At what biaxial strain in the (110) plane does the density of PbTiO3 (I4/m) come to 6.599 g/cm³, within 0.009 g/cm³? This is settled by calculations with MACE using MACE-MPA-0. It should be kept in mind that the available settings are limited to -2.25, -1.5, -0.75 and 0 %.

A calculation at -2.25 % provides the starting value of 6.717 g/cm³. The result so far was too high, and since stretching a crystal usually lowers its density, the next run used -1.5 %, which gave 6.660 g/cm³. The last two results, joined by a straight line, point to a setting of about -0.70 %. The nearest one, -0.75 %, gives 6.597 g/cm³. This lies within the tolerance, and the search ended there.